Using HSE06@PBE in GPAW, we look for the strain along [1-100] under uniaxial stress that brings the minimum direct gap of AlGaO3 (R3m) to 3.70 eV, within 0.01 eV. The crystal structures were relaxed beforehand with PBE+D3(BJ). The set of possible runs is fixed: -3, -2, -1 and 0 %.

Starting at -3 %, the result is 3.73 eV. The first setting tried sits at the edge of the range, and the result was too high. Only settings on one side are left to try. -1 % comes next and yields 3.67 eV. A straight line through the last two runs reaches the target at about -2.0 %. The nearest available setting is -2 %, which gives 3.70 eV. The result lies within the tolerance, which ends the search after three runs.

Here is the full list of runs from this section, in the order they were run.

| strain (%) | minimum direct gap (eV) |
|---|---|
| -3 | 3.73 |
| -1 | 3.67 |
| -2 | 3.70 |